The question was which of 13 point defects in crystals that contain lithium has a substitution energy of 5.239 eV, within 0.200 eV. The substitution energy was calculated with r2SCAN in VASP 6.6.1, for one candidate at a time.

The table below gives the change in volume per atom for each candidate, as obtained in earlier calculations.

```
candidate  crystal structure                      defect  change in volume (%)
LiIO3                   P6_3  Sn-doped, cell of 30 atoms                -9.523
LiNbO2              P6_3/mmc   V-doped, cell of 32 atoms                -1.653
LiNbO3                   R3c  Sn-doped, cell of 40 atoms                 4.871
LiSc2Pt              Heusler   Y-doped, cell of 32 atoms                 1.424
Li2CdAu              Heusler  In-doped, cell of 32 atoms                 0.602
Li2GaAu                F-43m  Ge-doped, cell of 32 atoms                -0.134
LiLa2FeO6                R-3  Ir-doped, cell of 40 atoms                 2.083
LiNO3                   R-3c   F-doped, cell of 30 atoms                 2.158
Li2WSnO6                  R3  Hg-doped, cell of 40 atoms                 3.863
Li                       bcc  Hf-doped, cell of 54 atoms                -1.387
Li2CuP              P6_3/mmc  Cd-doped, cell of 32 atoms                 1.649
Li4Mg3Cd                R-3m  Zn-doped, cell of 32 atoms                -2.232
Li2AgSn                F-43m  Pd-doped, cell of 32 atoms                -1.188
```

For point defects in crystals that contain lithium, a larger change in volume per atom has been found in earlier results to go mostly with a higher substitution energy. The choice was guided by this.

The first candidate taken was Pd-doped Li2AgSn, and its substitution energy came out as -0.777 eV. Too low, so the search moved to a larger change in volume per atom, choosing Sn-doped LiNbO3 at 4.871 %. It gave 5.214 eV. This agrees with the target of 5.239 eV within the tolerance, and the search was concluded with this crystal. In total, two runs were made.